The goal is the biaxial strain in the (0001) plane at which Si3Ge3N8 (P-6) has a mean nearest-neighbour distance of 1.7490 Å, to within 0.0010 Å. Each run uses PBEsol in VASP. The choice of setting is limited to -3, -2, -1 and 0 %.

Start at 0 %. This gives 1.7657 Å. Current value: too high. Because stretching a crystal usually moves its atoms apart, we move to -2 %. Result: 1.7485 Å. This meets the target, 1.7490 Å, within the tolerance. The search took two runs.